Si5SnC6 (Cm): lattice parameter a against share of Si replaced by Ge

Task: find the share of Si replaced by Ge at which the lattice parameter a of Si5SnC6 (Cm) reaches 16.842 Å, within 0.030 Å. Calculations with PET-OMAD-S in UPET 0.3.1. Runs are available only at 0, 20, 60, 80 and 100 %.

Initial setting 100 %, result 17.074 Å.

Result of the first run is above the target. That run already sat at the limit of the range, so the search can only move one way. 60 % gives 16.835 Å. That meets the tolerance. No further runs needed.